For AlGaIn2O6 (R3), I want to know at which pressure the band gap equals 4.511 eV to within 0.020 eV. I run the unnamed code with PBE0 at a series of settings to find out. The crystal structures used here had already been relaxed with PBE before I ran these calculations. My runs are restricted to 0, 2.5, 5, 7.5 and 10 GPa.

I started at 0 GPa, which gives 4.259 eV. First run: extreme setting, value too low. Remaining settings lie on one side. Run at 2.5 GPa gives 4.362 eV. The linear estimate from the last two runs is about 6.1 GPa. At 5 GPa, the nearest setting I can use, the result is 4.458 eV. A straight line through the last two runs reaches the target at about 6.4 GPa. The nearest available setting is 7.5 GPa, which gives 4.543 eV. The results for 5 GPa and 7.5 GPa, two neighbouring settings, bracket the target of 4.511 eV, but both are outside the tolerance, so the search ends without a match. My closest result is 4.543 eV, for 7.5 GPa. A straight line between the two results meets the target at about 6.6 GPa.